For ZrGe2SnSe8 (Pmm2), the pressure is varied until the lattice parameter a comes within 0.01 Å of 3.64 Å. All runs use PBE+D3(BJ) in GPAW. No setting other than 0, 2, 4 and 8 GPa is open for a run.

The search starts at 0 GPa. The result there is 3.68 Å. So far the result is too high. Since pressure usually shortens the lattice parameters, the search moves to 4 GPa. The value there is 3.61 Å. A linear estimate from the last two runs puts the target near 2.3 GPa. The run is made at 2 GPa, the closest available setting. The result is 3.64 Å. This is within the tolerance of the target. The search ends.